Which of 11 films that contain gold has a maximum atomic spin moment of 3.603 μB, within 0.100 μB? Candidates were calculated one at a time using PBE in FLEUR MaX-R8.1. The density of states near the Fermi level of each candidate was already known from earlier calculations and is listed below.

| candidate | crystal structure | film | DOS within 0.2 eV of the Fermi level (states/eV per atom) |
|---|---|---|---|
| Fe2Au3(001) | – | 10 Å, Fe at the surface | 1.14 |
| Fe2CoAu(110) | Pmmm | 4.3 Å | 1.07 |
| CrAu4(110) | I4/m | 13.8 Å | 0.47 |
| NiAu(110) | P4/mmm | 10.4 Å | 1.40 |
| Ni2AuIr(110) | Pmmm | 8.7 Å | 1.46 |
| Ni3Au(10-10) | – | 9 Å, Au at the surface | 1.59 |
| Ni2AgAu2(001) | – | 7 Å, Ni at the surface | 1.28 |
| TiAu3(100) | I4/mmm | 6.4 Å | 0.81 |
| FeAgAu2(101) | – | 10 Å, Fe at the surface | 0.82 |
| CoCuAu(0001) | – | 13 Å, Au at the surface | 0.94 |
| Mn2NiAu(110) | P4/mmm | 4.2 Å | 0.56 |

Earlier results for films that contain gold showed that those with a higher density of states near the Fermi level mostly had a smaller maximum atomic spin moment. This trend was used to choose the next candidate.

1. A first calculation for TiAu3(100) returned 0.000 μB.
2. With the result too low, the search moved to a lower density of states near the Fermi level: CrAu4(110) (0.47 states/eV per atom), which gave 3.647 μB.

The requirement was met, and no further crystals were examined.